So for ScAlN2 (P3m1), we're looking for the biaxial strain in the (0001) plane where the strain normal to the plane comes out at 3.369 %, within 0.400 %. The runs are r2SCAN, done in VASP 6.6.1. Runs are possible at -3, -1.5, +1.5 and +3 %. That's the full list.

Start with +3 %. It comes out at -4.676 %. Right now we are too low. Here is the physics: a crystal that is stretched in a plane usually gets thinner across it. That points to +1.5 %. The result is -2.041 %. Put a straight line through those two points. The target sits at roughly -1.6 %. We run -1.5 %, the nearest setting, and get 1.744 %. Draw a straight line through the last two runs. It hits the target at about -2.8 %. The nearest setting we can use is -3 %. There we get 3.189 %. That is within the tolerance. We stop here.

Here are all the runs, in the order we made them.

\begin{tabular}{lr}
\hline
strain (\%) & normal strain (\%) \\
\hline
3 & -4.676 \\
1.5 & -2.041 \\
-1.5 & 1.744 \\
-3 & 3.189 \\
\hline
\end{tabular}